Transverse strain of Al2Ga2AsP3 (Pm) as a function of strain along [100] under uniaxial stress, and where it meets the target

The task was to find, by calculation with PET-OMAD-S in UPET 0.3.1, the strain along [100] under uniaxial stress at which Al2Ga2AsP3 (Pm) has a transverse strain of 0.23 % within 0.03 %. Keep in mind that we can run it at -1.6, -0.8, +0.8 and +1.6 %, and at no other setting.

The first run, at -0.8 %, gave 0.16 %.
The value so far is too low. Since a crystal that is stretched in one direction usually shrinks across it, the next setting belongs on the side that corrects this, so I tried -1.6 %, which gives 0.33 %.
-1.6 % and -0.8 % are neighbouring settings, and the target of 0.23 % lies between their results, but neither comes within the tolerance. The closer of the two is -0.8 %, at 0.16 %. A straight line between the two results would reach 0.23 % at about -1.13 %.